Using PBE in VASP 6.6.1, we look for the biaxial strain in the (0001) plane at which the density of Sn3TeSe2 (P-3m1) equals 5.973 g/cm³ to within 0.009 g/cm³. For this question the available settings are -1.5, -0.75, 0, +0.75 and +1.5 %. Intermediate values cannot be run.

A first run at 0 % yields 6.063 g/cm³. The result so far is too high, and stretching a crystal usually lowers its density. On that basis the search continues with +0.75 %, which returns 6.018 g/cm³. From the last two runs, a linear estimate gives about +1.50 %. At +1.5 %, the nearest available setting, the result is 5.976 g/cm³. That is close enough to the target of 5.973 g/cm³, and the search stops after three runs.